This memo sets out a search among 13 indium-doped crystals for a substitution energy of 5.02 eV within 0.20 eV, calculating one candidate at a time with PBE in the unnamed plane-wave code. The table below lists the distance to the site's neighbours of every candidate, as obtained in earlier calculations.

\begin{tabular}{lrrr}
\hline
candidate & crystal structure & defect & mean distance to neighbours (Å) \\
\hline
BaTiO3 & P6\_3/mmc & In-doped, cell of 30 atoms & 2.1601 \\
Sc2GeTe4 & I-4m2 & In-doped, cell of 35 atoms & 3.0661 \\
HfTiNi2Sn2 & Pmn2\_1 & In-doped, cell of 24 atoms & 2.8699 \\
Ti3VSi2Ge2 & Pmmm & In-doped, cell of 32 atoms & 2.8398 \\
WS2 & – & In-doped, sheet, cell of 36 atoms & 2.6097 \\
CaMnF4 & I4/mcm & In-doped, cell of 24 atoms & 2.4588 \\
SiGe3O8 & P2/m & In-doped, cell of 48 atoms & 2.1039 \\
WMoTe4 & – & In-doped, sheet, cell of 36 atoms & 3.0724 \\
TaSiC2 & P3m1 & In-doped, cell of 48 atoms & 2.1837 \\
Y2ZnPt & P4/mmm & In-doped, cell of 32 atoms & 3.3340 \\
TiSi & Pnma & In-doped, cell of 32 atoms & 2.7160 \\
CuAu3Sn4 & P-3m1 & In-doped, cell of 32 atoms & 2.8460 \\
Ag3Au3Sn2 & Amm2 & In-doped, cell of 32 atoms & 3.0765 \\
\hline
\end{tabular}

Among indium-doped crystals, a larger distance to the site's neighbours has generally gone with a lower substitution energy in earlier results, and the search is steered accordingly. The first calculation, for In-doped TaSiC2, yields 2.73 eV. Next comes In-doped SiGe3O8, chosen for its smaller distance to the site's neighbours of 2.1039 Å because the last result was too low, and it yields 5.15 eV. This crystal fits the target, and the search stops here.